The aim is a minimum direct gap of 3.419 eV for ScAl2GaO6 (R3), within 0.060 eV. The biaxial strain in the (0001) plane required is searched for with PBE in VASP. No settings other than 0, +1.5, +3 and +4.5 % were considered in the runs.

Starting at 0 %, a value of 4.197 eV is obtained. The first run was made at the extreme setting and gave a value that is too high, so only settings on one side remain. The next run, at +3 %, gives 3.544 eV. The change was in the right direction but too small. A run further on, at +4.5 %, gives 3.225 eV. Neither +3 % nor +4.5 %, adjacent among the available settings, gives a result within the tolerance, although the target of 3.419 eV lies between them. The closest result, 3.544 eV, is obtained for +3 %. The target would be reached at about +3.6 % on a linear estimate.